**Pressure required for a target longitudinal speed of sound in AuSb2 (Pa-3)**

The aim was a longitudinal speed of sound of 3.71 km/s for AuSb2 (Pa-3), with a tolerance of 0.02 km/s, reached by varying the pressure. All runs were done in VASP at the PBEsol level. Runs were available for 0, 2, 4 and 8 GPa, and only for these.

At 0 GPa, the starting point, the result was 3.57 km/s. With the first run at the end of the range and its value too low, only one direction was left to search. The run at 2 GPa followed and returned 3.70 km/s. Since this met the target within the tolerance, the search was complete after two runs.